Screening crystals that contain iridium for a target density of states near the Fermi level

From a set of 12 crystals that contain iridium, a crystal with a density of states near the Fermi level of 0.55 states/eV per atom is sought, with a tolerance of 0.04 states/eV per atom. The density of states near the Fermi level is computed for one candidate at a time using vdW-DF-C09 in SIESTA 5.4.2. The geometries were taken from an earlier relaxation carried out with PBEsol.

Each candidate is listed below together with its mean atomic mass, which is already known.

| candidate | structure | mean atomic mass (u) |
|---|---|---|
| PtIrMo6 | Pm-3 | 120 |
| NiAgIr6 | P-6m2 | 165 |
| V3Ir | Pm-3n | 86 |
| Ga3Co2Ir | P4/mmm | 87 |
| Co3Ni2Ir | P-3m1 | 81 |
| BaSrIrO4 | I4mm | 69 |
| Ti2CuIr | P4/mmm | 88 |
| Ti2PtIrSi4 | Pm | 74 |
| IrMo3 | Pm-3n | 120 |
| Al2CoIr | P4/mmm | 76 |
| ScIr2 | cubic Laves | 143 |
| Ni2Cu2Ir | I4/mmm | 87 |

The selection of candidates is guided by earlier results for crystals that contain iridium, in which a higher mean atomic mass mostly goes with a higher density of states near the Fermi level. The search begins with Ti2CuIr. Its density of states near the Fermi level is calculated to be 0.88 states/eV per atom. This is too high, so a crystal with a lower mean atomic mass is chosen next: BaSrIrO4, with a mean atomic mass of 69 u. It gives 0.53 states/eV per atom. This crystal is therefore the one sought, and the search ends after two runs.